# Progress on adjusting strain along [110] under uniaxial stress to bring the mean nearest-neighbour distance of InP (zinc blende) to a target value

At which strain along [110] under uniaxial stress does InP (zinc blende) reach a mean nearest-neighbour distance of 2.5817 Å, within 0.0004 Å? We settle this with GFN1-xTB calculations done in tblite. The setup allows runs at -1.5, -1, -0.5 and 0 % only, and nothing in between.

A first run at -0.5 % yields 2.5844 Å.

Our current value was too high. Physics helps here: stretching a crystal usually moves its atoms apart. That fixes the side of the next setting, -1 %, and the run there gave 2.5817 Å.

The value is within the tolerance, and we stopped the search at this point, after two runs in total.